Here the question is which crystal among 10 crystals that contain magnesium reaches a minimum direct gap of 2.30 eV, within 0.10 eV. We calculate the minimum direct gap candidate by candidate with WC in Quantum ESPRESSO 7.5. The structures entering these calculations come from an earlier relaxation with LDA.

The mean atomic mass of every candidate is known in advance and is given in the following table.

```
candidate	structure	mean atomic mass (u)
MgZn4S5	R3m	44.61
MgH2	rutile	8.77
Mg3Zn5O8	Pm	32.99
MgZnO2	Cm	30.42
MgHgS2	R3m	72.25
MgZnO2	R-3m	30.42
MgZnO2	P3m1	30.42
Mg4Te3Se	P3m1	69.87
Mg3Cd5O8	Pm	47.68
Mg3Cd4HgSe8	Pm	84.68
```

The choice of candidates is guided by earlier results for crystals that contain magnesium, in which a higher mean atomic mass mostly comes with a smaller minimum direct gap.

1. We begin the search with Mg4Te3Se, obtaining a minimum direct gap of 2.01 eV.
2. The result lies below the target. Following the rule of thumb, we pick a crystal whose mean atomic mass is lower, namely Mg3Cd5O8 (47.68 u), and obtain 0.26 eV.
3. The result for Mg3Cd5O8 moved away from the target, against the rule of thumb, so the mean atomic mass is not all that counts. We continue the search. Because the value is below the target, we look for a lower mean atomic mass and take MgH2 (8.77 u). Its result is 4.54 eV.
4. Because the value is above the target, we look for a higher mean atomic mass and take MgZn4S5 (44.61 u). Its result is 2.23 eV.

With this result the search is over, because this crystal is the one being sought.